Searching among films that contain zinc for a target ionisation energy

To find which of 10 films that contain zinc reaches an ionisation energy of 5.91 eV within 0.04 eV, the candidates are calculated one by one with LDA in GPAW. All calculations start from structures relaxed earlier with PBEsol.

For each candidate, the band gap is already known from earlier calculations and is given in the following table.

```
candidate,crystal structure,film,band gap (eV)
ZnBeTeS(010),Cm,5.8 Å,1.802
MgZnCdO3(100),Imm2,6.7 Å,1.068
CdZnS2(11-20),P3m1,7.9 Å,2.021
MgZnO2(11-20),P3m1,9.8 Å,2.071
ZnGa2S3O(101),–,"9 Å, O at the surface",2.230
Zn2SeO(110),–,"8 Å, O at the surface",0.461
ZnBeO2(110),I-42d,6.0 Å,2.711
Mg2Zn3SnO6(10-10),–,"10 Å, Sn at the surface",1.173
ZnTl2GeSe4(100),I-42m,11.9 Å,0.518
MgZn2CdTe4(010),Cm,11.0 Å,1.658
```

Earlier results for films that contain zinc show that those with a larger band gap mostly have a higher ionisation energy. This guides the choice among the candidates.

The first candidate is MgZnO2(11-20), with an ionisation energy of 6.10 eV.

The result is too high, so the next candidate should have a smaller band gap: ZnBeTeS(010), at 1.802 eV, which gives 5.92 eV.

Here the tolerance is met, and this crystal is the one that was looked for.